The question addressed here is which of 11 crystals of three elements reaches a transverse speed of sound of 3.7 km/s, with a tolerance of 0.1 km/s. It is answered by calculating the transverse speed of sound with PET-OMAD-S in UPET 0.3.1, candidate by candidate.

The table below shows the volume per atom of each candidate, as obtained in earlier calculations.

| candidate | structure | volume per atom (Å³) |
|---|---|---|
| TiMoN2 | R-3m | 9.56 |
| Ti3SiC2 | P6_3/mmc | 11.74 |
| TiNbH4 | P4/mmm | 7.28 |
| GaInS3 | P6_3/mmc | 20.94 |
| CuPdSb2 | P-3m1 | 19.54 |
| Al3RhRu2 | P-3m1 | 13.10 |
| NbAl2W5 | P-4m2 | 15.48 |
| MgPtPb | Imma | 20.34 |
| K4HBr3 | Pm-3m | 33.43 |
| WSiGe | C2/m | 14.15 |
| Ni2HN | P-4m2 | 7.98 |

The search is guided by earlier results for crystals of three elements: in these, a larger volume per atom is mostly accompanied by a lower transverse speed of sound. The initial calculation, for K4HBr3, returns 1.9 km/s. With the value too low, GaInS3 is chosen next for its smaller volume per atom of 20.94 Å³. The calculation returns 2.4 km/s. This lies below the target. With its smaller volume per atom of 13.10 Å³, Al3RhRu2 is calculated next and gives 3.7 km/s. The result is within the tolerance, and the search ends with this crystal.